For InSe (single layer), the strain along the line at right angles to a shortest lattice vector under uniaxial stress is changed until the ionisation energy is 6.371 eV, within 0.004 eV. All runs are done with HSE06@PBE in GPAW. Relaxation of the structures was done earlier, with PBE. Only the values -1.6, -0.8, 0, +0.8 and +1.6 % can be sampled in the calculations.

A first run at 0 % yields 6.350 eV. Too low so far. To find the direction, a second run is made at +1.6 %, giving 6.309 eV. The last two runs, joined by a straight line, point to about -0.82 %. At -0.8 %, the nearest available setting, the result is 6.371 eV. The value is within the tolerance. No further runs are needed. The search took three runs.

The following table gives all runs above, in the sequence in which they were made.

\begin{tabular}{lr}
\hline
strain (\%) & ionisation energy (eV) \\
\hline
0 & 6.350 \\
1.6 & 6.309 \\
-0.8 & 6.371 \\
\hline
\end{tabular}